Using FLEUR MaX-R8.1 with PBEsol, the search determines the pressure at which the Fermi velocity of CuAu (P4/mmm) equals 10.57 ×10⁵ m/s, within a tolerance of 0.01 ×10⁵ m/s. No runs can be made between the listed settings, which are 0, 3, 6, 9 and 12 GPa.

The search begins at 9 GPa, where the calculation gives 10.54 ×10⁵ m/s.

As the result is too low and the direction of change is not yet known, the workflow tries 3 GPa next and obtains 10.60 ×10⁵ m/s.

A straight line through the last two runs reaches the target at about 6.0 GPa. The nearest available setting is 6 GPa, which gives 10.57 ×10⁵ m/s.

With this, the target of 10.57 ×10⁵ m/s is met within the tolerance, and no further runs are needed.